**Finding the biaxial strain in the (10-10) plane at which SiO2 (P6_222) reaches a target minimum direct gap**

This workflow looks for the biaxial strain in the (10-10) plane that brings the minimum direct gap of SiO2 (P6_222) to 5.76 eV, allowing a deviation of 0.01 eV, and answers the question with PBE calculations in CP2K. Runs are possible only at the following settings: -0.75, 0, +0.75 and +1.5 %.

The first run, at 0 %, gives 5.71 eV. This is too low, and a single run does not show which way the setting should move, so a second run follows at -0.75 %. It gives 5.76 eV. The value is close enough to the target, and the workflow ends the search at this point.